Searching crystals of two elements for a target band gap

Using MS2 in VASP, the band gap was computed candidate by candidate to find, among 12 crystals of two elements, one at 1.1 eV within 0.1 eV. The crystal structures had been relaxed with PBE+D3(BJ) before these calculations.

The following table contains the mean atomic mass of all candidates, which was known in advance.

```
candidate,structure,mean atomic mass (u)
SnSe2,CdI2 type,92
TiO2,CdI2 type,27
ZrS2,CdI2 type,52
ZrSe2,CdI2 type,83
PtSe2,CdI2 type,118
HfSe2,CdI2 type,112
SbTe,rock salt,125
TeSe5,P1,87
SbTe,P-3m1,125
Sb2Te3,Pnma,125
WS2,R3m,83
HfS2,CdI2 type,81
```

Candidates were chosen according to earlier findings for crystals of two elements, in which a higher mean atomic mass mostly accompanied a smaller band gap.

For TiO2, calculated first, the band gap came out as 2.9 eV. To lower the result, we selected TeSe5, whose mean atomic mass of 87 u was higher, and obtained 0.5 eV. From a straight line through the two latest results, the target was expected near a mean atomic mass of 72 u. We therefore calculated HfS2, with 81 u, and obtained 1.0 eV. The target was met by HfS2, at 1.0 eV, after three runs.